Number of layers as a route to a target ionisation energy in SnO (P4/nmm)

The number of layers is varied until the ionisation energy of SnO (P4/nmm) comes to 4.16 eV, within 0.04 eV. The runs use PBE+D3(BJ) in VASP 6.6.1. Runs can only be done at 1, 2, 3 and 5 layers.

A first run at 3 layers gives 4.29 eV. This is above the target, and one run cannot tell which way to move. A second run at 2 layers gives 4.53 eV. This went the wrong way. The search turns to the other side, at 5 layers, which gives 4.18 eV. That meets the target within the tolerance, so the search finishes with three runs.